At what biaxial strain in the (0001) plane does the elastic constant C11 of SrGaSiH (P3m1) come to 143.8 GPa, to within 2.0 GPa? I looked for it with PBEsol, run in Quantum ESPRESSO 7.5. Any run would have to use one of 0, +1.2, +2.4 and +3.6 %.

At 0 %, the first result is 154.6 GPa.

Since the first run already used a setting at the end of the range, there was nowhere to go but back. Its value had been too high. I moved to +1.2 %. That run gives 143.0 GPa. This is close enough to 143.8 GPa. The search ends after two runs.